# A target volume per atom among crystals that contain lead

The question: which of 10 crystals that contain lead has a volume per atom of 33.3 Å³, within 0.7 Å³? We calculate the volume per atom with PET-OMat-S in UPET 0.3.1, one candidate at a time. The mean atomic mass is already known for every candidate, as listed below.

| candidate | mean atomic mass (u) |
|---|---|
| Sn2PbC3 (P3m1) | 80.1 |
| ZnPbS2 (P4/mmm) | 84.2 |
| Si4SnPbC4 (P3m1) | 48.6 |
| Si4Ge3SnPbC3 (Cm) | 57.7 |
| Si4PbC5 (P3m1) | 38.0 |
| Cd2Pb2TeSeS2 (Amm2) | 113.7 |
| CoCu2PbSe4 (I-42m) | 88.6 |
| Ba2Hf3PbO9 (P4/mmm) | 77.4 |
| CaPb2 (P6_3/mmc) | 151.5 |
| Pb5Te4S (I4/mmm) | 157.8 |

The choice is guided by earlier results for crystals that contain lead, in which those with a higher mean atomic mass mostly have a larger volume per atom.

1. Starting with Sn2PbC3, we get 17.2 Å³.
2. Too low, so we move to a higher mean atomic mass and try Pb5Te4S (157.8 u), which gives 33.9 Å³.

That matches 33.3 Å³ within the tolerance, so this crystal is our answer.